# Search for a target minimum optical phonon frequency among crystals of space group P6_3/mmc

We looked for a minimum optical phonon frequency of 31.4 cm⁻¹, within 3.0 cm⁻¹, among 11 crystals of space group P6_3/mmc. One candidate at a time was calculated with PBEsol in the unnamed plane-wave code. Previous calculations give the volume per atom of all candidates. They are summarised in the table that follows.

```
candidate	volume per atom (Å³)
YTaN2	11.82
MnAl2Si	13.54
AlCuSe2	21.65
NaTaO2	10.79
Hf3AlC2	14.98
AlCuO2	9.90
Ni3Pd	11.55
TaMn2	12.67
LiAgGe	16.35
AlCuS2	18.24
LaAgO2	18.93
```

For crystals of space group P6_3/mmc, earlier results indicate that the minimum optical phonon frequency is mostly lower where the volume per atom is larger. The choice of candidates follows this trend.

1. YTaN2 was calculated first and gave a minimum optical phonon frequency of 99.0 cm⁻¹.
2. The last result exceeded the target. We therefore moved to a larger volume per atom and calculated AlCuS2 (18.24 Å³), obtaining 23.9 cm⁻¹.
3. The last two results define a straight line that reaches the target at a volume per atom of about 17.60 Å³. The nearest remaining candidate, LiAgGe with 16.35 Å³, gave 32.0 cm⁻¹.

It is therefore the crystal that was looked for. The search required three runs.